At which pressure does the volume per atom of AlAuTeSe (P4mm) come to 21.3 Å³, within 0.1 Å³? We answer this with r2SCAN calculations in VASP. We can run the calculation at 0, 2, 4 and 8 GPa, and at no other setting.

The search begins at 0 GPa. This gives 22.4 Å³. The value so far is too high. We know that pressure lowers the volume per atom. The next setting is therefore 2 GPa. It gives 21.8 Å³. A straight line through the last two runs reaches the target at about 3.7 GPa. The nearest available setting is 4 GPa. It gives 21.3 Å³. This is within the tolerance. The search ends.